Among 13 crystals that contain tin, which has a band gap of 0.68 eV, within 0.07 eV? To find out, we calculated the band gap of one candidate at a time with HSE06@PBE in GPAW. We did not relax the structures again. They had already been relaxed with PBE+D3(BJ). Before the search, the mean atomic mass of each candidate was already available. It is listed below.

```
candidate,structure,mean atomic mass (u)
CaSnF4,P4/nmm,39.13
Sn3SeS5,P3m1,66.16
Ba2SnPbH8,P4mm,50.72
CdSnO2,P4/nmm,65.78
HfSn2Se5S,Cm,93.65
HfSn2Se6,C2/m,98.86
MgSn2O3,P2_1/m,51.62
HfSn2S6,C2/m,67.59
HfPt2SnS8,C2/m,78.65
GeSnSe2S2,Cm,68.90
MgSn2PbO4,I4mm,66.62
SiSn3S8,C2/m,53.39
PtSnSe2S2,P-3m1,89.31
```

The choice is guided by earlier results for crystals that contain tin: those with a higher mean atomic mass mostly have a smaller band gap. For the first candidate, MgSn2PbO4, the calculation yields a band gap of 2.48 eV. Since the result is too high, we moved to a higher mean atomic mass and calculated HfSn2Se6 (98.86 u), obtaining 0.68 eV. That matches the target of 0.68 eV, so this is the crystal sought, found after two runs.